**Strain along [100] under uniaxial stress and the transverse strain of SnSiO4 (Cmmm)**

The strain along [100] under uniaxial stress is sought at which the transverse strain of SnSiO4 (Cmmm) comes to -0.15 %, within 0.02 %. The transverse strain is calculated with r2SCAN in VASP 6.6.1. Restriction: the setting is limited to -1, -0.5, +0.5 and +1 %.

The first run is at +1 % and gives -0.21 %. The value so far is too low. Since a crystal that is stretched in one direction usually shrinks across it, the next setting is +0.5 %, on the side this indicates. It gives -0.11 %. No setting meets the target. The neighbouring settings +0.5 % and +1 % give results on either side of -0.15 %, but neither lies within the tolerance. The closer is +0.5 %, with -0.11 %. Linear interpolation between the two results reaches the target at about +0.70 %.